There are 11 sheets that contain tin to choose from. We want one whose effective electron mass is 0.518 mₑ, within 0.030 mₑ, and we calculate one candidate at a time with rev-vdW-DF2 in Quantum ESPRESSO.

The minimum direct gap of each candidate has been calculated before. These results are collected below.

<table>
<tr><th>candidate</th><th>form</th><th>minimum direct gap (eV)</th></tr>
<tr><td>SnPS3</td><td>single layer</td><td>1.848</td></tr>
<tr><td>PtSnS4</td><td>2 layers</td><td>1.215</td></tr>
<tr><td>V2Sn3O8</td><td>single layer</td><td>2.227</td></tr>
<tr><td>PtSn2S6</td><td>single layer</td><td>1.815</td></tr>
<tr><td>SnH4N2F2</td><td>2 layers</td><td>3.286</td></tr>
<tr><td>PtSnSe2S2</td><td>3 layers</td><td>1.110</td></tr>
<tr><td>Ge2Sn2TeS3</td><td>single layer</td><td>0.901</td></tr>
<tr><td>MgSnO2</td><td>3 layers</td><td>1.921</td></tr>
<tr><td>Sn2BiSb3Te8</td><td>single layer</td><td>0.864</td></tr>
<tr><td>Sn2SbS2I3</td><td>2 layers</td><td>0.961</td></tr>
<tr><td>ZrSnF6</td><td>2 layers</td><td>4.137</td></tr>
</table>

Earlier results for sheets that contain tin show that those with a larger minimum direct gap mostly have a larger effective electron mass. We use this to guide the choice. The search opens with Sn2BiSb3Te8, whose effective electron mass turns out to be 0.103 mₑ. Too low. To bring the value up, we move to a larger minimum direct gap. The next candidate is MgSnO2 with 1.921 eV, and it gives 0.525 mₑ. That value is near enough to the target, and we stop here with this crystal.